CaH2CClO3 (C2/m): the biaxial strain in the (001) plane that gives a chosen minimum direct gap

At which biaxial strain in the (001) plane does the minimum direct gap of CaH2CClO3 (C2/m) come to 3.70 eV? The tolerance is 0.01 eV. Runs are done with PBEsol in VASP. The available settings are -2, -1, 0, +1 and +2 %. No others can be run.

The first run is at 0 %. It gives 3.62 eV. This is too low. One run does not show which way to go, so a second run is made at -2 %. It gives 3.49 eV. By a straight line through the last two results, the target lies near +1.2 %. +1 % is the closest setting available. It yields 3.66 eV. Drawing a straight line through the two latest runs points to about +1.7 %. So the next run is at +2 %, which gives 3.69 eV. This is close enough. The search is complete after four runs.